Tuning the band gap of BaCaZrHfO6 (Pmmm) by pressure

For BaCaZrHfO6 (Pmmm), the pressure is sought that gives a band gap of 3.415 eV to within 0.004 eV. Each setting is evaluated with PBEsol in VASP. Calculations are available only at 0, 3, 6 and 9 GPa, so the question can be answered only for these settings.

Starting at 0 GPa, the calculation returns 3.331 eV. Because the opening run at the extreme end of the range already produced a value below the target, the search could move in one direction only. At 6 GPa the result was 3.388 eV. A linear estimate based on the last two results gives about 8.8 GPa. At 9 GPa, the nearest available setting, the value is 3.413 eV. In total three runs were needed, as this result falls within the tolerance.